**A worked search through crystals of space group Cm that contain sulfur for a given effective hole mass**

The task is to find which of 14 crystals of space group Cm that contain sulfur has an effective hole mass of 0.75 mₑ, within 0.03 mₑ. For this, the effective hole mass of one candidate after another is calculated with PBE+D3(BJ), using the unnamed code. Earlier calculations have provided the minimum direct gap of all candidates. They are collected in the following table.

| candidate | minimum direct gap (eV) |
|---|---|
| Sn3Se5S | 0.6 |
| Hf3SeS5 | 0.8 |
| ZrHf2Se4S2 | 0.6 |
| W2MoSe2S4 | 1.5 |
| W2SeS3 | 1.5 |
| Mo4TeSe4S3 | 1.1 |
| Mo3Se5S | 1.4 |
| AlGa2In3Se3S3 | 0.8 |
| WMoSe3S | 1.2 |
| Ga6Se5S | 0.9 |
| In4TeSeS2 | 0.5 |
| NbReMoS6 | 1.0 |
| Al6TeSe2S3 | 1.4 |
| W4Te3S5 | 1.0 |

For crystals of space group Cm that contain sulfur, the minimum direct gap and the effective hole mass have mostly risen together in earlier results: a larger minimum direct gap went with a larger effective hole mass. The next candidate is chosen on this basis.

First, Hf3SeS5 is calculated, and a value of 0.41 mₑ is found.

The value is too low. The next candidate is therefore WMoSe3S, whose minimum direct gap of 1.2 eV is larger, and 0.85 mₑ is found for it.

A linear estimate from the last two results gives a minimum direct gap of about 1.1 eV for the target. Among those left, Mo4TeSe4S3 is nearest with 1.1 eV. It gives 0.98 mₑ.

With Mo4TeSe4S3, the search has moved away from the target, contrary to the rule of thumb. Minimum direct gap is thus only a rough guide, and further candidates are tried. A smaller minimum direct gap should bring the value down, so Ga6Se5S is chosen, with 0.9 eV. Its result is 0.25 mₑ.

The result lies below the target. For this reason NbReMoS6 is taken next, as its minimum direct gap is larger (1.0 eV). A value of 0.78 mₑ is obtained.

Since the result is close enough to the target, 0.75 mₑ, this crystal is taken as the answer.